The task is to find, among 12 crystals of space group C2, one with a Debye temperature of 460 K within 6 K. Candidates are calculated one after another using MACE-MPA-0 in MACE.

Earlier calculations give the mean nearest-neighbour distance of each candidate, as listed in the table below.

| candidate | mean nearest-neighbour distance (Å) |
|---|---|
| Na4IrRuO6 | 2.14 |
| LaYTaNbO8 | 1.99 |
| Al2Ga3InP6 | 2.40 |
| Ge2CO6 | 1.56 |
| La3Y3Ta2O14 | 2.13 |
| LaTa2AlO8 | 1.93 |
| CaCu2GeSe2S2 | 2.37 |
| LaY3Ta2Nb2O16 | 1.98 |
| Li2Al2SeS3 | 2.34 |
| SnC3O8 | 1.42 |
| ZrWBi2O8 | 2.03 |
| FeCuP2O7 | 1.62 |

Previous work on crystals of space group C2 shows that a larger mean nearest-neighbour distance mostly comes with a lower Debye temperature, which gives us a sensible order in which to try the candidates.

Our first candidate, ZrWBi2O8, gives 320 K. To bring the value up, we pick a crystal with a smaller mean nearest-neighbour distance: Ge2CO6, at 1.56 Å. This gives 459 K. As this falls within the tolerance, the search ends with this crystal, after two runs in total.